## Finding the share of As replaced by N that gives BAs (zinc blende) the wanted transverse speed of sound

At which share of As replaced by N does the transverse speed of sound of BAs (zinc blende) reach 6.933 km/s, within 0.300 km/s? I answer this question with GFN1-xTB calculations in tblite 0.8.0. The settings at which I am able to carry out runs are 0, 25, 50, 75 and 100 %.

The first run, at 50 %, gives 5.919 km/s. The value is too low. With only one run I cannot tell in which direction to move, so I try 25 % next and obtain 5.350 km/s. A linear estimate based on the last two runs gives about 95 %. Since 100 % is the nearest setting available, I run it and find 10.135 km/s. Since the results at 50 % and 100 % fall on either side of the target, I go to 75 %, between the two, and obtain 7.106 km/s. This is within the tolerance, so the search ends here.